Among 13 crystals of space group Pm, which one has a formation energy close to 0.2924 eV/atom? We accept anything within 0.0400 eV/atom. Each run is a PBEsol calculation in Quantum ESPRESSO.

For each candidate, the mean atomic mass is already known. Here it is:

\begin{tabular}{lr}
\hline
candidate & mean atomic mass (u) \\
\hline
NiAg4PdSn2 & 104.3 \\
Al3In5Sb6As2 & 96.0 \\
AlGaB4N6 & 18.7 \\
NiPtSi2 & 77.5 \\
GaIn5Sb3As2P & 99.2 \\
Ni3PtSi4 & 60.4 \\
Li2TeH2O & 26.6 \\
Ag3Pd3Sn2 & 110.0 \\
Ge5Pb3 & 123.1 \\
NiPdPt2Si4 & 83.5 \\
MnFe3NiPt & 79.4 \\
Pb2SeSO6 & 62.1 \\
NiPd3Si3Ge & 66.9 \\
\hline
\end{tabular}

For crystals of space group Pm, a higher mean atomic mass mostly goes with a higher formation energy. That is what earlier results show. So it guides which candidate we pick.

We calculate Li2TeH2O first and get -0.9458 eV/atom.

Too low. We move to NiAg4PdSn2, whose mean atomic mass is higher at 104.3 u. That gives -0.0941 eV/atom.

Below target. We go to Ge5Pb3, with its higher mean atomic mass of 123.1 u, and get 0.2678 eV/atom.

That result falls inside the tolerance. The search ends here with this crystal, after three runs.